Identification of a crystal with the required density among crystals of the WC type

Sought is the crystal among 16 crystals of the WC type with a density of 4.07 g/cm³, within 0.50 g/cm³. The density is calculated one candidate at a time with r2SCAN in VASP 6.6.1.

The candidates are listed with their known mean atomic mass.

<table>
<tr><th>candidate</th><th>mean atomic mass (u)</th></tr>
<tr><td>TiCu</td><td>56</td></tr>
<tr><td>ZrS</td><td>62</td></tr>
<tr><td>TiS</td><td>40</td></tr>
<tr><td>MoSb</td><td>109</td></tr>
<tr><td>FeCu</td><td>60</td></tr>
<tr><td>ScN</td><td>29</td></tr>
<tr><td>CuPt</td><td>129</td></tr>
<tr><td>GaP</td><td>50</td></tr>
<tr><td>AgRu</td><td>104</td></tr>
<tr><td>MoP</td><td>63</td></tr>
<tr><td>InPd</td><td>111</td></tr>
<tr><td>WS</td><td>108</td></tr>
<tr><td>HfS</td><td>105</td></tr>
<tr><td>IrRu</td><td>147</td></tr>
<tr><td>AlNi</td><td>43</td></tr>
<tr><td>NiPt</td><td>127</td></tr>
</table>

The choice is guided by a trend seen in earlier results for crystals of the WC type: the mean atomic mass and the density mostly rise together. A density of 7.31 g/cm³ is obtained for MoP, the first candidate. Too high. A lower mean atomic mass is chosen next, that of TiS (40 u), which yields 4.46 g/cm³. This crystal is therefore the one that was sought, and the search ends.